Calculations with PBEsol in SIESTA are used to search 11 crystals that contain tin for an effective electron mass of 0.437 mₑ, within 0.010 mₑ. One candidate is calculated at a time. Prior to these calculations, all structures were relaxed with PBE. The candidates and their minimum direct gap, as obtained in earlier calculations, are listed in the table below.

```
candidate    structure  minimum direct gap (eV)
SiGeSn2O8         Immm                     0.83
Mg2SiSnP4           C2                     1.55
Ba3ZrSn2O9      P4/mmm                     1.30
SnSiO4            R-3m                     2.43
ScTaSn2O6       P4/mmm                     1.57
MgCdSn2O6           R3                     1.55
SrLiLaSn3O9       P3m1                     0.69
BaCdSn2O6           R3                     1.34
KLaSn2O6          Amm2                     1.37
SiGe3Sn4N8          P1                     1.51
ZrGe3Sn2O9       P-3m1                     2.04
```

Within crystals that contain tin, earlier results show a larger effective electron mass for most of those with a larger minimum direct gap. This serves as a guide in choosing among the candidates. A first calculation, for ScTaSn2O6, gives 0.241 mₑ. To raise the result, the next crystal has a larger minimum direct gap: SnSiO4, at 2.43 eV. Its calculation gives 0.565 mₑ. Drawing a straight line through the two most recent results gives a minimum direct gap of roughly 2.09 eV. Among those left, ZrGe3Sn2O9 (2.04 eV) is nearest and yields 0.454 mₑ. After three runs, no untried candidate lies within the expected range of minimum direct gap, which runs from 1.57 eV to 2.04 eV. The nearest value recorded was 0.454 mₑ, for ZrGe3Sn2O9. The search therefore ends here without a result.